A crystal of specified volume per atom from crystals of space group Pm-3m that contain hydrogen

PBE calculations in VASP 6.6.1, one candidate at a time, seek a volume per atom of 26.7 Å³ (within 0.8 Å³) among 13 crystals of space group Pm-3m that contain hydrogen.

Already known for all candidates is the mean atomic mass:

| candidate | mean atomic mass (u) |
|---|---|
| Bi2H3 | 84.20 |
| MoH6 | 14.57 |
| Li3TeH | 29.89 |
| Mg3H2 | 14.99 |
| Li3HS | 10.78 |
| Pb4H | 165.96 |
| Al3Te3H2 | 58.22 |
| Na4HF3 | 18.75 |
| PrBi3H | 153.77 |
| ZrH6 | 13.90 |
| Na3HSe | 29.79 |
| Ca3H2 | 24.45 |
| In3B2H3 | 46.14 |

For crystals of space group Pm-3m that contain hydrogen, earlier results link a higher mean atomic mass mostly to a larger volume per atom. The search uses this to choose candidates.

1. Starting with In3B2H3 gives 13.7 Å³.
2. Too low, hence a higher mean atomic mass. PrBi3H, at 153.77 u, gives 25.6 Å³.
3. A straight line through the last two results puts the target at a mean atomic mass of about 163.72 u. Of those left, Pb4H comes nearest (165.96 u) and gives 26.4 Å³.

The result is within the tolerance, and this crystal is the one sought.